The aim is to find, among 10 crystals that contain tin, one with a volume per atom of 28.8 Å³ within 0.8 Å³. Candidates are calculated one at a time with WC in GPAW 26.7.0.

The table below gives the known mean atomic mass of every candidate.

```
candidate  structure  mean atomic mass (u)
Sn3N4          Fd-3m                    59
KLaSn2O6      P4/mmm                    51
PbSnS2          R-3m                    98
ZnSnSb2        I-42d                   107
Sn3Te2Se       P-3m1                   115
SiSn            P3m1                    73
SnTe       rock salt                   123
SnN        rock salt                    66
Fe6SiSn         R-3m                    60
SnSiO4         P-4m2                    35
```

The choice is guided by earlier results for crystals that contain tin: in these, a higher mean atomic mass mostly accompanies a larger volume per atom. Starting with Fe6SiSn, the result is 11.9 Å³. As the value is below the target, Sn3Te2Se is tried next, having a higher mean atomic mass (115 u). It yields 29.3 Å³. This crystal fulfils the requirement. No further candidates are examined.